## Search over pressure for a set minimum direct gap in AlGaIn2N4 (P3m1)

Calculations with PBE, run in ABINIT, are used to find the pressure at which AlGaIn2N4 (P3m1) has a minimum direct gap of 0.64 eV to within 0.01 eV. No settings other than 0, 3, 6, 9 and 12 GPa are available for calculation.

At 0 GPa, the first result is 0.52 eV. The search began at one end of the range, where the value came out too low. Moving to the only side left, 6 GPa gives 0.64 eV. With 0.64 eV at 6 GPa, the target of 0.64 eV is reached after two runs.